The problem is to find the pressure at which the lattice parameter a of WO3 (P4/ncc) reaches 5.3784 Å, within 0.0100 Å. Calculations with PET-OMat-S in UPET 0.3.1 are used to answer it. The admissible settings for a run are 0, 2, 4 and 8 GPa. No other values can be treated.

We begin at 0 GPa, which yields 5.4523 Å.

Because pressure usually shortens the lattice parameters, a result that is too high tells us on which side of the current setting to look. The next run uses 2 GPa and yields 5.3792 Å. This agrees with the target within the tolerance, and the search concludes.